The minimum direct gap of 12 crystals that contain selenium is calculated one candidate at a time, with r2SCAN+rVV10 in VASP, until one comes within 0.040 eV of 0.923 eV. Structural relaxation preceded these calculations and was performed with r2SCAN+D3(BJ).

The candidates and their known mean atomic mass are listed below.

| candidate | mean atomic mass (u) |
|---|---|
| Sb4Te3Se3 (Cm) | 111 |
| W2Se3S (P-6m2) | 106 |
| In4Se3S (Cm) | 91 |
| BiSb3Te2Se4 (Cm) | 115 |
| H5SeC9ClO (P-1) | 14 |
| BiSbTe2Se (P2_1/m) | 133 |
| As2Se3 (Pnma) | 77 |
| HfSn4Se10 (P-3m1) | 96 |
| In6Te2Se3S (Cm) | 101 |
| Mo2SeS3 (P-3m1) | 61 |
| WMoTe2Se2 (P3m1) | 115 |
| GeSnSe4 (P2/m) | 85 |

Previous results for crystals that contain selenium show mean atomic mass and minimum direct gap varying in opposite directions in most cases, those with a higher mean atomic mass having a smaller minimum direct gap. This was used to direct the search.

The search begins with Mo2SeS3, which gives 1.033 eV.

This result is too high, so a crystal with a higher mean atomic mass is taken next: As2Se3, with 77 u. It gives 0.951 eV.

This crystal is therefore the one sought.